Goal: a mean nearest-neighbour distance of 3.117 Å (tolerance 0.002 Å) for Hf (hcp), by adjusting the pressure. Method: r2SCAN in the unnamed code. In this setup, runs are possible only at 0, 1, 2 and 4 GPa.

I started at 0 GPa and obtained 3.125 Å.

The value so far is too high. Since pressure usually brings the atoms closer together, I moved to 1 GPa, which gave 3.116 Å.

The result lies within the tolerance of the target, so no further runs are needed.

By interpolation between the runs, the value would equal 3.117 Å at about 0.89 GPa.